To find which of 12 films that contain gallium has an ionisation energy of 5.9 eV within 0.1 eV, I calculated the candidates one by one using VASP at the HSEsol level. Before these calculations, I relaxed the crystal structures with PBEsol.

Earlier calculations provide the following values of the band gap for the candidates.

| candidate | crystal structure | film | band gap (eV) |
|---|---|---|---|
| GaInP2(100) | Pmn2_1 | 8.0 Å | 2.385 |
| GaSb(10-10) | wurtzite | 14.9 Å | 0.937 |
| GaAs(110) | zinc blende | 4.0 Å | 2.220 |
| Ga2BiSb(110) | – | 9 Å, Sb at the surface | 0.687 |
| AlGa3InAs5(010) | Imm2 | 8.1 Å | 1.541 |
| Y2ScGaN4(010) | Cm | 8.1 Å | 1.409 |
| AlGaInAs3(11-20) | P3m1 | 6.2 Å | 0.870 |
| AlGa2SbAs2(010) | Imm2 | 6.2 Å | 0.470 |
| GaCuSe2(110) | I-42d | 4.0 Å | 2.810 |
| GaAlSb2(11-20) | R3m | 6.5 Å | 0.298 |
| Ga2BiAs(110) | – | 9 Å, As at the surface | 0.435 |
| GaInBP3(11-20) | P3m1 | 3.7 Å | 2.344 |

The choice was guided by earlier results for films that contain gallium, in which a larger band gap mostly came with a higher ionisation energy.

I began with AlGaInAs3(11-20), which gave 5.6 eV. The value was too low. Y2ScGaN4(010) has a larger band gap (1.409 eV) and gave 4.0 eV. With Y2ScGaN4(010), the value moved away from the target instead of toward it, so the band gap cannot be the only factor. To bring the value up, I chose GaCuSe2(110), whose band gap is larger at 2.810 eV. Its result was 6.3 eV. I estimated the required band gap at about 2.566 eV with a straight line through the last two points. GaInP2(100), at 2.385 eV, was the closest match left and gave 5.9 eV. With this result inside the tolerance, this crystal is the one sought, found after four runs.